Identifying a crystal with the required transverse speed of sound among crystals that contain carbon

This section describes a search among 14 crystals that contain carbon for one whose transverse speed of sound equals 2.2 km/s, within 0.2 km/s. Each candidate is calculated individually with rev-vdW-DF2 in CP2K.

For all candidates, the mean atomic mass is available in advance. The values are as follows.

| candidate | mean atomic mass (u) |
|---|---|
| HfNbCN (P4/mmm) | 74.4 |
| Sc3InC (Pm-3m) | 52.3 |
| TiNbCN (P4/mmm) | 41.7 |
| Sc3GaC (Pm-3m) | 43.3 |
| LiCSN (R3m) | 16.3 |
| Ta3InC (Pm-3m) | 133.9 |
| ZrTaC2 (R-3m) | 74.0 |
| TaC (rock salt) | 96.5 |
| ZrC (rock salt) | 51.6 |
| Ge3C (R3m) | 57.5 |
| WC (wurtzite) | 97.9 |
| SiC3 (P-4m2) | 16.0 |
| GeC3 (P-4m2) | 27.2 |
| ZrTiC2 (P4/mmm) | 40.8 |

In earlier results for crystals that contain carbon, those with a higher mean atomic mass have mostly shown a lower transverse speed of sound. The search makes use of this relation when selecting candidates. The first calculation is carried out for ZrTaC2 and yields a transverse speed of sound of 4.5 km/s. As the result is too high, a candidate with a higher mean atomic mass is taken next. For WC (97.9 u), the calculation gives 2.2 km/s. This crystal is therefore the one sought, and the search ends after two runs.